This section searches 12 sheets that contain bismuth for one whose ionisation energy is 7.515 eV, within 0.060 eV. Each candidate is calculated in turn with PBE0@PBE in GPAW. The crystal structures had been relaxed with PBE before these calculations.

The table below collects the band gap of the candidates, as found in earlier calculations.

| candidate | band gap (eV) |
|---|---|
| Bi2Sb2Te2SeS3 | 1.38 |
| Bi2Te3 | 2.01 |
| GaBi2SbTe6 | 1.19 |
| BiSb5Se9 | 1.51 |
| BiI3 | 3.96 |
| BiSb5S9 | 1.75 |
| Bi4Te3S3 | 1.55 |
| BiAsTe2Se | 1.53 |
| BiSb3Te6 | 1.69 |
| BiSbI6 | 3.62 |
| Bi3SbTe6 | 1.84 |
| BiSb3Te2Se4 | 1.89 |

Among sheets that contain bismuth, a larger band gap has mostly gone with a higher ionisation energy in earlier results, and the search uses this as a guide. The first candidate is Bi3SbTe6, and its ionisation energy comes out as 5.911 eV. The result lies below the target. The next candidate therefore has a larger band gap: BiSbI6, at 3.62 eV, which gives 7.144 eV. This is below the target, and BiI3 is chosen next for its larger band gap of 3.96 eV. It yields 7.494 eV. The search ends here, as this crystal is the one that was looked for.